# Finding a crystal with a chosen volume per atom among crystals that contain bismuth

Which of 15 crystals that contain bismuth has a volume per atom of 11.1 Å³, within 1.0 Å³? We calculate the volume per atom for one candidate at a time, using PBE in Quantum ESPRESSO 7.5.

Each candidate comes with a known mean atomic mass, as listed here.

| candidate | structure | mean atomic mass (u) |
|---|---|---|
| CuBiSeO | P4/nmm | 91.87 |
| K2BiSbO6 | R3 | 50.49 |
| In3Pd8Bi | P-6m2 | 117.07 |
| Ni2BiSb | P-6m2 | 112.03 |
| Cs2InBiBr5Cl | I4mm | 102.46 |
| AlFe2BiO6 | R3 | 44.36 |
| CdGeBiN | P3m1 | 102.01 |
| Ba2Mn2BiSb3 | I4mm | 119.85 |
| PbBiClO2 | Cmcm | 96.73 |
| InFe2BiO6 | R3 | 53.15 |
| LaSc2BiO6 | R32 | 53.38 |
| SrLaBi | I4/mmm | 145.17 |
| Ga4BiSb3 | P-4m2 | 106.64 |
| BiS2 | C2/m | 91.03 |
| VBi2AsO8 | I-4 | 55.98 |

Among crystals that contain bismuth, a higher mean atomic mass has mostly gone with a larger volume per atom in earlier results. This helps us decide which candidate to try.

Our first calculation is for CdGeBiN. The volume per atom is 24.2 Å³. Too high. To bring the value down, we move to a lower mean atomic mass. The next candidate is VBi2AsO8 with 55.98 u, and it gives 13.1 Å³. The last two results define a straight line. It reaches the target at a mean atomic mass of roughly 47.69 u, so we take K2BiSbO6, with 50.49 u. The result is 17.0 Å³. The rule of thumb fails for K2BiSbO6. Its result lies further from the target, so the mean atomic mass does not tell the whole story. We go on. We are above the target, so the next crystal should have a lower mean atomic mass. AlFe2BiO6 fits, with 44.36 u, and gives 11.3 Å³. This is within the tolerance of the target, so this crystal is the one we were looking for.